Matching a required density of states near the Fermi level within a set of films that contain scandium

Using VASP at the r2SCAN level, I search 9 films that contain scandium for a density of states near the Fermi level of 1.11 states/eV per atom, with a tolerance of 0.03 states/eV per atom, calculating one candidate at a time.

The table gives the mean nearest-neighbour distance of every candidate, as obtained in earlier calculations.

```
candidate,crystal structure,film,mean nearest-neighbour distance (Å)
Sc2AlSi2(100),P4/mbm,19.6 Å,2.55
Mg2Sc(10-10),P6_3/mmc,11.1 Å,3.16
Sc3CoC4(100),Immm,5.1 Å,1.82
LaScGe(100),I4/mmm,4.3 Å,2.84
LiSc(0001),–,"10 Å, Sc at the surface",3.05
MgSc2Ga2(100),P4/mbm,10.8 Å,2.73
ScAuSi(11-20),P-6m2,6.3 Å,2.59
ScCu2IN2(11-20),P-6m2,8.1 Å,2.10
ScCd3(0001),P6_3/mmc,12.0 Å,3.02
```

I guide the selection by a trend seen in earlier results for films that contain scandium: a larger mean nearest-neighbour distance mostly comes with a higher density of states near the Fermi level. I start with LaScGe(100), whose density of states near the Fermi level comes out as 1.03 states/eV per atom. Too low. A crystal with a larger mean nearest-neighbour distance comes next, namely ScCd3(0001) at 3.02 Å, which gives 0.51 states/eV per atom. Against expectation, ScCd3(0001) moves the result away from the target. The mean nearest-neighbour distance clearly does not tell the whole story. With the result below the target, I move to Mg2Sc(10-10), whose mean nearest-neighbour distance of 3.16 Å is larger. The calculation gives 1.12 states/eV per atom. The value agrees with 1.11 states/eV per atom within the tolerance, so this crystal is the answer to the search.